## LiI (wurtzite): finding the right biaxial strain in the (0001) plane for a target density

So for LiI (wurtzite), we're looking for the biaxial strain in the (0001) plane where the density comes out at 3.46 g/cm³, within 0.01 g/cm³. The runs are PET-MAD-S 1.6, done in UPET 0.3.1. Runs are possible at -2.25, -1.5, -0.75 and 0 %. That's the full list.

The first run is at −2.25 %, and it gives 3.49 g/cm³. The last value was too high. We know stretching a crystal usually lowers its density. That tells us the side to search. −0.75 % is next, and it gives 3.43 g/cm³. Draw a straight line through the last two runs. It hits the target at about −1.50 %. The nearest setting we can use is −1.5 %. There we get 3.46 g/cm³. That is inside the tolerance. We end the search after three runs.